### Lattice parameter a of Na3Ag2 (P4/mmm) as a function of pressure

A target lattice parameter a of 3.67 Å, with a tolerance of 0.01 Å, is set for Na3Ag2 (P4/mmm). The required pressure is located by calculations with PBEsol in VASP 6.6.1. No settings other than 0, 1, 2 and 4 GPa can be used for runs.

The first run, at 0 GPa, gives 3.72 Å. The value obtained so far is too high. Since pressure usually shortens the lattice parameters, 2 GPa was run next, and 3.63 Å was obtained.

By linear estimate, the target should be reached at about 1.1 GPa. The next run is therefore made at 1 GPa, which gives 3.67 Å. The result is close enough to 3.67 Å, so the search is ended. In total, three runs were made.